### Finding a wanted change in volume per atom among point defects in crystals that contain arsenic

This search asks which of 14 point defects in crystals that contain arsenic has a change in volume per atom of 0.5 % to within 0.1 %. Candidates are calculated one by one with PET-OMat-S+D3(BJ), using UPET 0.3.1. Here are the distances to the site's neighbours of the candidates, from calculations done before.

```
candidate     crystal structure                      defect  mean distance to neighbours (Å)
GaAlAs2                     R3m  Cd-doped, cell of 28 atoms                           2.5975
AlInSbAs                    R3m  Pb-doped, cell of 32 atoms                           2.8339
Ga3In2As5                   R3m  Cd-doped, cell of 30 atoms                           2.5905
In2SbAs                   P-4m2                      25% Sn                           2.7063
Ga3As2P                    P3m1  Ge-doped, cell of 36 atoms                           2.4196
Al2In3As3P2                 R3m  Ge-doped, cell of 30 atoms                           2.4112
CaZn2As2                  P-3m1  Sb-doped, cell of 30 atoms                           2.7734
Al2Ga3InAs6                P3m1  Cd-doped, cell of 48 atoms                           2.5872
Al2In2SbAs2P                 Pm                      25% Mg                           2.6707
Al2In3As5                    Cm  Te-doped, cell of 30 atoms                           2.8246
In4AsP3                    Amm2  Sb-doped, cell of 32 atoms                           2.7541
AlGaInAs3                  P3m1                    11.1% Si                           2.4331
KHgAs                  P6_3/mmc                    12.5% Sn                           2.7185
Al3In2As5                    C2  Sn-doped, cell of 30 atoms                           2.6305
```

Earlier results for point defects in crystals that contain arsenic show that those with a larger distance to the site's neighbours mostly have a larger change in volume per atom. This guides the choice of candidates. For In2SbAs with 25% Sn, the first candidate, the change in volume per atom is 2.4 %. We need a lower value, so we choose Cd-doped Al2Ga3InAs6 with its smaller distance to the site's neighbours of 2.5872 Å. It gives 0.7 %. The result is above the target. Next is AlGaInAs3 with 11.1% Si, with a smaller distance to the site's neighbours of 2.4331 Å, which gives 0.0 %. The search ends here without a match. Going by the results so far and the rule that guided the search, the crystal we want should have a distance to the site's neighbours between 2.4331 Å and 2.5872 Å, but none of the candidates we have not yet tried falls in that range. The closest result was that of Cd-doped Al2Ga3InAs6, at 0.7 %.